# Which of the crystals that contain aluminium has the wanted estimated Vickers hardness

The search covers 16 crystals that contain aluminium and seeks an estimated Vickers hardness of 6.4 GPa, within 0.1 GPa. Each step is one PBEsol calculation in GPAW. Each candidate's formation energy, as found in earlier calculations, is given in the table.

```
candidate    structure  formation energy (eV/atom)
Al4As3P          P-43m                     −0.4631
Al4SbAs3          P3m1                     −0.3232
Al6SbAs3P2        P31m                     −0.4136
Al3PN2           I-4m2                     −0.9187
Al2SbAs          P-4m2                     −0.2458
Al3InAs4         P-43m                     −0.3675
Al2AsP             R3m                     −0.4971
AlIn2AsP2         P3m1                     −0.2955
AlIn2Sb3         I-4m2                     −0.0919
Al3Ga3SbAs5       P3m1                     −0.3209
AlGa2SbAs2        Imm2                     −0.2406
AlIn2AsN2        I-4m2                     −0.2580
Al3P2N            P3m1                     −0.5721
Al2AsP           P-4m2                     −0.4986
Al6Sb3As2P        Pmm2                     −0.2669
Al4SbAs3         I-42m                     −0.3392
```

Guide: among crystals that contain aluminium, earlier results link a higher formation energy with a lower estimated Vickers hardness in most cases.

Al6SbAs3P2 is calculated first and gives 5.7 GPa. To raise the result, the next crystal has a lower formation energy: Al2AsP (P-4m2), −0.4986 eV/atom, giving 6.4 GPa. This matches the target of 6.4 GPa, so this crystal is the one sought. The search ends after two runs.